Which of 9 crystals of space group P4/mmm that contain aluminium has a Young's modulus of 197.4 GPa, within 6.0 GPa? The Young's modulus is calculated for one candidate at a time with r2SCAN in VASP. The following values of formation energy come from earlier calculations on the candidates.

| candidate | formation energy (eV/atom) |
|---|---|
| Al4GaCo5 | -0.50 |
| TiNbAl2 | -0.41 |
| Al3Cu | -0.10 |
| TiAl | -0.45 |
| Al4GaIr5 | -0.94 |
| TaAlPb2O6 | -2.50 |
| ScAlN2 | -1.65 |
| MnAl2 | -0.16 |
| Ba2TaAlO6 | -3.29 |

The choice is guided by a trend seen in earlier results for crystals of space group P4/mmm that contain aluminium: those with a higher formation energy mostly show a lower Young's modulus.

1. First, MnAl2 is calculated. Its Young's modulus is 169.4 GPa.
2. The result is below the target. The next candidate, Al4GaCo5, has a lower formation energy of -0.50 eV/atom and gives 320.7 GPa.
3. That is too high, so a crystal with a higher formation energy comes next: TiNbAl2, whose formation energy is -0.41 eV/atom. It gives 189.2 GPa.
4. Since the value is too low, the search turns to a lower formation energy, choosing TiAl (-0.45 eV/atom). It gives 193.8 GPa.

This crystal is the one that was looked for, so the search ends after four runs.